To find the biaxial strain in the (0001) plane at which GeC5 (P3m1) has a mean nearest-neighbour distance of 1.577 Å (within 0.001 Å), I ran a series of LDA calculations with CP2K. The choice is restricted to -1.2, 0, +1.2 and +2.4 %, since those are the only settings at which runs can be made.

A first calculation at 0 % comes out at 1.580 Å. At this point the result is too high. We know that stretching a crystal usually moves its atoms apart, so the search moves to -1.2 %, and that run gives 1.575 Å. No available setting hits the target. The neighbouring settings -1.2 % and 0 % bracket 1.577 Å, yet both miss it by more than the tolerance, with -1.2 % coming closest at 1.575 Å. Interpolating linearly between them puts the target at roughly -0.7 %.